The target is an elastic constant C11 of 264.24 GPa for ScAlN2 (P3m1), within 0.40 GPa. The setting to vary is biaxial strain in the (0001) plane. Each run uses PBEsol in Quantum ESPRESSO. The settings at which a calculation may be performed are restricted to 0, +0.8, +1.6 and +2.4 %.

A first calculation at 0 % gives 271.60 GPa.

The first run used a setting at one end of the range. Its result was too high. Only settings on one side remain. The next run uses +0.8 %. It gives 267.18 GPa.

The last two runs give a straight line. That line hits the target at roughly +1.33 %. So the next run is at +1.6 %. It yields 264.13 GPa.

This result is within the tolerance. In total the search used three runs.